## Tuning the mean nearest-neighbour distance of TaN (WC type) by share of N replaced by C

The aim of this series is to determine at which share of N replaced by C the mean nearest-neighbour distance of TaN (WC type) reaches 2.227 Å, within 0.002 Å. Calculations with r2SCAN in the unnamed code are used to answer this. Runs are possible at 0, 33.3, 66.7 and 100 % and at no other settings.

The initial run was made at 66.7 % and produced 2.250 Å. The value exceeds the target, but from one run it cannot be told which way to go. A second calculation at 33.3 % was carried out for this reason and yielded 2.235 Å. A straight line through the last two runs reaches the target at about 15 %. The nearest available setting is 0 %, which gave 2.226 Å. The search is therefore complete, having required three runs in total.